# Matching a chosen volume per atom within crystals of space group P4/mmm

Which of these 13 crystals of space group P4/mmm comes to a volume per atom of 10.27 Å³ within 0.80 Å³? Candidates are taken one at a time, with PBE calculations in VASP.

For guidance, the known mean atomic mass of each candidate:

```
candidate	mean atomic mass (u)
LaNiI	108.2
Dy2H	108.7
VPtSe2	101.0
YPdCl5	53.2
InAgS	84.9
CdC3	37.1
MgZn3O4	35.6
Al3GaIr	68.6
SnO3	41.7
LaTlO2	93.8
Zn3As	67.8
CdTe4	124.6
WBO4	43.1
```

Among crystals of space group P4/mmm, a higher mean atomic mass has mostly gone with a larger volume per atom in earlier results. The search uses this as a guide. We begin with CdC3. Its volume per atom is calculated as 11.09 Å³. That is too high, so a crystal with a lower mean atomic mass is next: MgZn3O4, whose mean atomic mass is 35.6 u. It gives 10.05 Å³. That matches the target of 10.27 Å³. Search closed after two runs.